Finding the pressure that gives HfTe2 (CdI2 type) the wanted Drude plasma energy

This search concerns HfTe2 (CdI2 type). We want the pressure at which its Drude plasma energy is 3.90 eV, within 0.05 eV. All runs use PBE+D3(BJ) in VASP. Only the settings 0, 2, 4, 6 and 8 GPa can be used for the runs.

At 0 GPa, the first run gives 2.89 eV. The first run used the setting at one end of the range, and its value is too low. Only settings on one side are left. The next run uses 4 GPa. It gives 3.73 eV.

Right direction, too small a step. We continue to 8 GPa. The result is 4.20 eV. We draw a straight line through the last two results. It meets the target at about 5.4 GPa. We run at 6 GPa, the closest setting we have, and get 3.99 eV. The closest result is 3.99 eV, from 6 GPa. It is still outside the tolerance. The target 3.90 eV lies between the results for the neighbours 4 GPa and 6 GPa. A straight line between these results crosses the target at about 5.3 GPa.

All runs are collected in the following table, in the order in which they were made.

| pressure (GPa) | Drude plasma energy (eV) |
|---|---|
| 0 | 2.89 |
| 4 | 3.73 |
| 8 | 4.20 |
| 6 | 3.99 |